Required biaxial strain in the (001) plane for a given volume per atom of FeCo (Cmmm)

The question is at which biaxial strain in the (001) plane the volume per atom of FeCo (Cmmm) reaches 10.76 Å³, within 0.02 Å³. I answer it with PBEsol calculations in VASP. I can run the calculation at -3, -2, -1 and 0 % and at no other setting.

A first calculation at 0 % yields 10.90 Å³. It is known that stretching a crystal usually gives it more volume. The value I have is too high, so I stepped to -2 % on the appropriate side and obtained 10.62 Å³.

The straight line through the last two results meets the target at about -1.0 %. At -1 %, the closest setting, the result is 10.76 Å³. This is close enough to the target of 10.76 Å³, and the search ends after three runs.